**Search over share of O replaced by S for a set density of WO3 (P4/nmm)**

WO3 (P4/nmm): which share of O replaced by S gives a density of 3.8 g/cm³, to within 0.2 g/cm³? Calculations with r2SCAN in the unnamed code should answer this. We are restricted to 0, 16.7, 50, 83.3 and 100 %. Any other setting cannot be run.

Run 1, at 16.7 %, gives 5.5 g/cm³. Result above target, direction not yet known. A further run at 0 % gives 6.9 g/cm³. A straight line through the last two runs reaches the target at about 37 %. Nearest available setting is 50 %, which gives 5.0 g/cm³.

Drawing a straight line through the last two points puts the target near 82 %. The closest setting on offer is 83.3 %. Result: 4.2 g/cm³. From a linear estimate the target lies at about 100 %. The run at 100 %, as near as is available, gives 3.8 g/cm³. This is close enough to 3.8 g/cm³, so the search ends here, after five runs.